The biaxial strain in the (0001) plane at which the effective electron mass of ScGeSnSbSe5 (P3m1) comes to 0.64 mₑ, within 0.01 mₑ, is sought. Calculations were performed with r2SCAN in the unnamed plane-wave code. The geometries were taken from an earlier relaxation with rVV10. No settings other than -2, -1, 0 and +2 % were considered in the calculations.

At +2 %, the first run yields 0.34 mₑ. A value that was too low was obtained in the first run, which used one of the two extreme settings. The remaining candidates all lay on one side, and 0 % was taken next. The result was 0.61 mₑ. Continuing in the same direction, a run at -1 % is made, as the last step fell short. It yields 0.62 mₑ. By a linear estimate from the last two runs, the target lies at about -3.0 %. The run is made at the nearest available setting, -2 %, and gives 0.64 mₑ. The deviation from the target is within the tolerance. The search was therefore closed.